### Which of the films that contain bismuth has the wanted minimum direct gap?

The goal is a minimum direct gap of 1.5 eV, within 0.1 eV. There are 8 films that contain bismuth to choose from, and each is calculated with PBE in VASP 6.6.1 only when needed. Earlier calculations give the mean nearest-neighbour distance of each candidate, listed in the table below.

```
candidate	crystal structure	film	mean nearest-neighbour distance (Å)
CsBiF6(11-20)	R-3	8.2 Å	2.17
Bi4AsTe4I(010)	C2/m	8.7 Å	2.91
Al4Bi2SbP(11-20)	P3m1	6.5 Å	2.59
Lu2Sc2BiSb2P(11-20)	–	9 Å, P at the surface	2.74
LuYBiAs(11-20)	R3m	4.2 Å	2.79
Al2GaBiO6(0001)	–	9 Å, Bi at the surface	1.92
KBiS2(11-20)	R-3m	4.2 Å	2.70
Al2Ga2BiSbP2(11-20)	–	8 Å, Bi at the surface	2.45
```

In earlier results for films that contain bismuth, crystals with a larger mean nearest-neighbour distance mostly show a smaller minimum direct gap. That is the rule used here to select candidates.

The search begins with Al4Bi2SbP(11-20), whose minimum direct gap is 0.3 eV. Since the result is too low, we pick a crystal with a smaller mean nearest-neighbour distance, namely CsBiF6(11-20) (2.17 Å), and get 3.0 eV. From a linear estimate based on the last two results, the target lies near a mean nearest-neighbour distance of 2.40 Å. We take Al2Ga2BiSbP2(11-20) (2.45 Å) and get 1.1 eV. No untried candidate has a mean nearest-neighbour distance between 2.17 Å and 2.45 Å, which is where the results so far and the search rule place the wanted crystal. With that, the search is over after three runs. The nearest value came from Al2Ga2BiSbP2(11-20): 1.1 eV.